Which of the 11 crystals of space group Cmc2_1 has a transverse speed of sound of 3.418 km/s, within 0.100 km/s? To answer this, candidates were calculated one after another with PBEsol in VASP.

Values of volume per atom for each candidate, taken from earlier calculations, are listed below.

```
candidate	volume per atom (Å³)
Al3As2N	17.6
Li2SnO3	11.9
Si2As2O	19.7
CdHg2SeS2	26.4
SiSn2C3	13.8
TiSi2C3	11.1
Li2AgI3	32.3
Si2P2O	18.0
Li2S3	18.1
Mg3TeSe2	28.3
Ti2N2O	16.3
```

Among crystals of space group Cmc2_1, earlier results show that a larger volume per atom generally goes with a lower transverse speed of sound. This trend guided the choice of candidates.

For the first candidate, SiSn2C3, the calculation gave 4.337 km/s.

The result lies above the target. The next candidate, Li2S3, has a larger volume per atom (18.1 Å³) and gave 2.639 km/s.

Linear estimation from the two most recent results points to a volume per atom of about 16.1 Å³. Among the remaining crystals, Ti2N2O, with 16.3 Å³, is closest and gave 3.111 km/s.

On the basis of the results obtained so far and the rule that guided the search, the sought crystal should have a volume per atom between 13.8 Å³ and 16.3 Å³. None of the untried candidates falls within this range. The closest value found was that of Ti2N2O, at 3.111 km/s.